### Which of the crystals that contain tellurium has the bulk modulus we want

Which of 11 crystals that contain tellurium has a bulk modulus of 26.1 GPa, to within 0.7 GPa? To find out, the bulk modulus is calculated for one candidate at a time with PET-OMat-S in UPET. The volume per atom of every candidate is known from earlier calculations and is listed here.

```
candidate           volume per atom (Å³)
CdSnTe3 (R3m)                      30.79
GeSnTeS (R3m)                      27.15
Na3CaYTe4 (P-43m)                  38.89
ZnFeTe2 (P-3m1)                    20.20
GeSn4Te4S (R3m)                    30.70
ZnHgTeSe (R3m)                     30.14
Mg8Te2Se3S3 (P3m1)                 27.11
Al2TeSe2 (P1)                      28.56
Pb4Te3Se (P4/mmm)                  34.16
CdSn3Te4 (Pm-3m)                   31.82
Tl2BiSbTe4 (C2/m)                  35.86
```

Earlier results for crystals that contain tellurium show that those with a larger volume per atom mostly have a lower bulk modulus, which helps to guide the choice. First up is Tl2BiSbTe4: its bulk modulus comes out at 27.3 GPa. That is too high, so the next candidate should have a larger volume per atom: Na3CaYTe4, with 38.89 Å³. It gives 26.2 GPa. This crystal is the one the search set out to find.